We now use LAMMPS 22 Jul 2025 and Stillinger-Weber to find out at what biaxial strain in the (0001) plane the volume per atom of HgCdTe2 (P3m1) comes to 34.228 Å³, allowing a tolerance of 0.080 Å³. We are limited to a fixed set of settings here, namely -2, -1, 0, +1 and +2 %, so no other values can be chosen.

At 0 %, the first run comes out at 33.840 Å³.

At the moment the value is too low. It helps to recall that stretching a crystal usually gives it more volume. Following this, we choose +2 %, and the result is 34.628 Å³.

The last two runs define a straight line, which crosses the target near +1.0 %. The closest setting on offer is +1 %. It gives 34.239 Å³.

This is within the tolerance, so the search ends here.